Volume per atom of NbMo2N3 (P-6) as a function of strain along [0001] under uniaxial stress

This section searches for the strain along [0001] under uniaxial stress that gives NbMo2N3 (P-6) a volume per atom of 11.114 Å³, with a tolerance of 0.005 Å³. All runs use MACE-MPA-0, as implemented in MACE. Calculations are available only at -1.5, -0.75, 0, +0.75 and +1.5 %.

A first calculation at 0 % gives 11.088 Å³. It is known that stretching a crystal usually gives it more volume. With the value so far too low, the search moves to +1.5 %, which yields 11.143 Å³. Drawing a straight line through the last two results gives about +0.71 % for the target. We use +0.75 %, the nearest available setting, and obtain 11.115 Å³. The result lies within the tolerance, so the search stops here.